The goal is a maximum zone-centre phonon frequency without LO shift of 486.53 cm⁻¹ for LaYO3 (P3m1), give or take 0.40 cm⁻¹. The question is what strain along [0001] under uniaxial stress gets there. We use PBEsol calculations in VASP to find out. Runs were possible at a fixed set of settings only. These were -0.75, 0, +0.75 and +1.5 %.

We start at 0 %. The result is 492.30 cm⁻¹. The result is above the target. We need a second point to learn the direction. At −0.75 %, we get 494.85 cm⁻¹. A straight line through the last two runs hits the target at about +1.70 %. The nearest available setting is +1.5 %. It gives 486.52 cm⁻¹. The target is reached, and the search ends after three runs.